## The density of crystals of two elements: a search for a given value

Among 14 crystals of two elements, a crystal with a density of 1.8 g/cm³, within 0.3 g/cm³, was sought. Candidates were calculated one after another with LDA in GPAW 26.7.0.

The mean atomic mass of each candidate was already known and is listed in the following table.

\begin{tabular}{lrr}
\hline
candidate & structure & mean atomic mass (u) \\
\hline
PtBi2 & P31m & 204.3 \\
MnRh & CsCl type & 78.9 \\
ScPd & CsCl type & 75.7 \\
TaTe2 & R3m & 145.4 \\
NbN & zinc blende & 53.5 \\
SiGe & P3m1 & 50.4 \\
SiC2 & P3m1 & 17.4 \\
TiRu & CsCl type & 74.5 \\
InAg & Fd-3m & 111.3 \\
ZnTe & P6\_422 & 96.5 \\
CuPd2 & I4/mmm & 92.1 \\
NiCu2 & Immm & 61.9 \\
LiCl & wurtzite & 21.2 \\
BS & NiAs type & 21.4 \\
\hline
\end{tabular}

In selecting candidates, I relied on the trend found earlier for crystals of two elements: those with a higher mean atomic mass mostly showed a higher density. First, TiRu was calculated, with a result of 9.0 g/cm³. The value exceeded the target, and LiCl, whose mean atomic mass of 21.2 u was lower, was calculated next. It gave 1.8 g/cm³. It was thus the crystal the search had aimed at, and no further candidates were examined.